We look for the strain along [0001] under uniaxial stress that brings the uniaxial stress of Si5Ge3Sn2 (R3m) to 2.7 GPa, within 0.3 GPa, using LDA calculations in CP2K 2026.2. Only the settings -2.4, -1.2, +1.2 and +2.4 % are available for runs.

The search starts at +2.4 %, which gives 3.4 GPa. +1.2 % is chosen next, because the value is too high and more stretching needs more tensile stress. It gives 1.8 GPa. Result: no setting qualifies. The neighbours +1.2 % and +2.4 % bracket 2.7 GPa without reaching the tolerance. +2.4 % is nearer, with 3.4 GPa. On a straight line between them, 2.7 GPa is reached at about +1.9 %.